Here we go through 10 crystals that contain aluminium, calculating the transverse speed of sound of one at a time with PET-OMAD-S in UPET, until one reaches 3.542 km/s within 0.080 km/s. Here are the mean nearest-neighbour distances of the candidates, from calculations done before.

```
candidate          mean nearest-neighbour distance (Å)
Al3Sn (C2/m)                                     2.865
AlCuTe2 (R-3m)                                   2.775
Zr3AlN (Cmcm)                                    2.375
Al3Ru2 (I4/mmm)                                  2.535
Al5InAsP5 (R3)                                   2.386
Al2Ru (I4/mmm)                                   2.578
Al2SbAs (P-3m1)                                  2.700
Al2Ga3InN6 (R3)                                  1.931
GaAlN2 (Pmn2_1)                                  1.909
AlGa2InP4 (P-4m2)                                2.388
```

Earlier work on crystals that contain aluminium shows that their transverse speeds of sound mostly fall as their mean nearest-neighbour distances grow, so the mean nearest-neighbour distance of a candidate is a fair guide to its transverse speed of sound.

The search begins with Al2SbAs. Its calculated transverse speed of sound is 2.339 km/s. The result is below the target. Next is Zr3AlN, with a smaller mean nearest-neighbour distance of 2.375 Å, which gives 3.517 km/s. This is the crystal we were after, which ends the search after two runs.